Target minimum direct gap for Sb2Se3 (Pnma): search over strain along [001] under uniaxial stress

For Sb2Se3 (Pnma), the strain along [001] under uniaxial stress giving a minimum direct gap of 0.79 eV within 0.01 eV is located by calculations with PBE+D3(BJ) in VASP. Calculations are available only at the following settings: -4.5, -3, -1.5 and 0 %.

The first run, at 0 %, gives 0.81 eV. The first run used the extreme setting at one end of the available range, and its value was already too high. Only settings on one side of it could therefore bring the value down, and the next run used -3 %, which gave 0.75 eV. From a straight line through the two latest runs, the target lies at about -1.0 %. The nearest setting available is -1.5 %. It gives 0.78 eV. This lies within the tolerance of the target value, and the search ends here.